The aim is to locate the pressure for which the lattice parameter c of AlB3N4 (P-6m2) comes to 12.1537 Å within 0.0700 Å, using LDA in Quantum ESPRESSO. Keep in mind that the available settings are limited to 0, 2, 4 and 6 GPa.

A first calculation at 2 GPa comes out at 12.6055 Å. Because pressure usually shortens the lattice parameters, a result that is too high points toward 6 GPa. Running that setting gives 11.8491 Å. From a straight line through the last two runs, the target should be met at around 4.4 GPa. The closest setting is 4 GPa, and it gives 12.1677 Å. The result is within the tolerance, which ends the search after three runs.